# Thickness of a film with (110) faces needed for a target density of states near the Fermi level of Y4TaN5 (I4)

The question is at which thickness of a film with (110) faces the density of states near the Fermi level of Y4TaN5 (I4) comes to 0.38 states/eV per atom, within 0.01 states/eV per atom. The runs use r2SCAN in VASP. Only the settings 5.3, 10.5, 15.8 and 21.1 Å can be computed.

Start at 15.8 Å. The run gives 0.36 states/eV per atom. Too low. With one run, the way to go is unclear. The second run, at 5.3 Å, gives 0.50 states/eV per atom. Between 5.3 Å and 15.8 Å the value crosses the target. A run at 10.5 Å follows and gives 0.39 states/eV per atom. This lies within the tolerance. The search is complete after three runs.